We search for the number of layers that brings the density of states near the Fermi level of PtTeS (P6_3mc) to 0.583 states/eV per atom, within 0.030 states/eV per atom, using PBE+D3(BJ) calculations in VASP 6.6.1. The available settings are limited to 1, 2, 3 and 5 layers.

The run at 2 layers comes first and gives 0.749 states/eV per atom.

This lies above the target. To find the direction, a second run is made at 5 layers, which gives 0.524 states/eV per atom.

Since the target falls between the runs at 2 layers and 5 layers, the next run is at 3 layers, giving 0.599 states/eV per atom.

This is within tolerance of the target, 0.583 states/eV per atom, and the search ends after three runs.